**Choosing the biaxial strain in the (001) plane that gives Ge7Sn (Pmm2) its target strain normal to the plane**

Task: determine the biaxial strain in the (001) plane for which the strain normal to the plane of Ge7Sn (Pmm2) equals −0.7 % to within 0.1 %, using PET-OMat-S calculations in UPET 0.3.1. We may carry out runs at -1.6, -0.8, +0.8 and +1.6 % and at no intermediate or additional settings.

The first run, at +0.8 %, gives −0.4 %. The current result is too high. Given that a crystal that is stretched in a plane usually gets thinner across it, +1.6 % is the sensible next choice, and it yields −0.7 %. That is close enough to the target, so we stop here.